## Candidates among crystals of space group P1 for a required bulk modulus

Among 8 crystals of space group P1, a crystal with a bulk modulus of 48.2 GPa (tolerance 5.0 GPa) is sought. Candidates are calculated one after the other with PET-OMat-S using UPET. In the following table, the mean nearest-neighbour distance known from earlier calculations is shown for each candidate.

| candidate | mean nearest-neighbour distance (Å) |
|---|---|
| Al4Co2CuPt | 2.4306 |
| ZnCu2SnTeSe2S | 2.4055 |
| Y2AlGa3N6 | 1.9900 |
| Ba4SnPb3S8 | 2.8408 |
| Si9Ge3N16 | 1.7510 |
| AlGaIn2Sb2As2 | 2.6044 |
| Mg4Si3GeN8 | 1.8445 |
| Si20Ge2SnPb | 2.3931 |

Earlier results for crystals of space group P1 show that a larger mean nearest-neighbour distance mostly goes with a lower bulk modulus. This is used to guide the choice of candidates.

A first calculation is made for Si20Ge2SnPb, giving 76.2 GPa.

Too high a value calls for a larger mean nearest-neighbour distance, and AlGaIn2Sb2As2, with 2.6044 Å, is calculated next, yielding 45.9 GPa.

The crystal looked for is thus identified, its result matching the target of 48.2 GPa.